Sought: a crystal among 15 crystals that contain arsenic whose minimum direct gap is 5.18 eV, within 0.20 eV. The minimum direct gap is obtained with RPBE in GPAW, for one candidate at a time. Relaxation of the crystal structures had been carried out with PBE in advance.

Below, the mean atomic mass, already known for every candidate, is listed.

| candidate | structure | mean atomic mass (u) |
|---|---|---|
| Cs3KAg2As2 | Pm | 100.43 |
| TaAsO4 | Pnna | 53.31 |
| LaTiAsO6 | P312 | 39.74 |
| CsCd4As3 | P4/mmm | 100.91 |
| TaAsO4 | Cmmm | 53.31 |
| KAsF6 | R-3 | 28.50 |
| Ga3As2P | P3m1 | 65.00 |
| GaAsO4 | P3_121 | 34.77 |
| AlIn2AsP2 | P3m1 | 65.58 |
| Al2GaAsP2 | Cm | 43.43 |
| Ca3SbAs | Pmm2 | 63.38 |
| CsAsF6 | R-3 | 40.23 |
| AlAs | zinc blende | 50.95 |
| Al3AsP2 | Pmn2_1 | 36.30 |
| Al2In4AsP5 | Pm | 61.92 |

In the earlier results for crystals that contain arsenic, the minimum direct gap was mostly smaller for crystals whose mean atomic mass is higher. This trend guided the order in which candidates were examined.

For the first candidate, Al3AsP2, a value of 1.40 eV is found. With the result too low, KAsF6 is taken next, as its mean atomic mass of 28.50 u is lower. It gives 5.22 eV. The target of 5.18 eV is matched within the tolerance by this crystal, and the search was closed after two runs.